Out of 14 crystals that contain bismuth, one is sought whose volume per atom equals 30.656 Å³ within 0.400 Å³. The volume per atom is computed candidate by candidate with LDA in CP2K. The candidates and their known mean atomic masses are listed below.

\begin{tabular}{lr}
\hline
candidate & mean atomic mass (u) \\
\hline
CdBiS2Cl (Pnma) & 84 \\
Cs2AgBiBr6 (P4/mmm) & 106 \\
Tl2BiSb (P4/mmm) & 185 \\
Bi2Sb2Te3Se3 (R3m) & 128 \\
Ge2BiSbTe4Se (Cm) & 118 \\
CuBiO2 (Pma2) & 76 \\
BiSb5Te5Se (P3m1) & 128 \\
AlGa2InBi2As2 (Pm) & 106 \\
Bi2Sb2Te5Se (Pm) & 138 \\
In5Ni2Ag2Bi (P3m1) & 112 \\
GeBiSbS4 (I-4m2) & 76 \\
Ca3Ag3Bi2P (P-6) & 99 \\
Bi3SbTe4S2 (Cm) & 132 \\
ScBiSb2Te6 (R3m) & 126 \\
\hline
\end{tabular}

Earlier work on crystals that contain bismuth links the mean atomic mass to the volume per atom. Where the mean atomic mass is higher, the volume per atom is mostly larger as well. This guides the selection.

1. First, Ge2BiSbTe4Se is examined. Its volume per atom is 29.585 Å³.
2. The target lies above this value. The next crystal should have a higher mean atomic mass, and ScBiSb2Te6, at 126 u, is chosen. Its result is 31.038 Å³.

This crystal meets the target of 30.656 Å³ within the tolerance. Two runs were needed in total.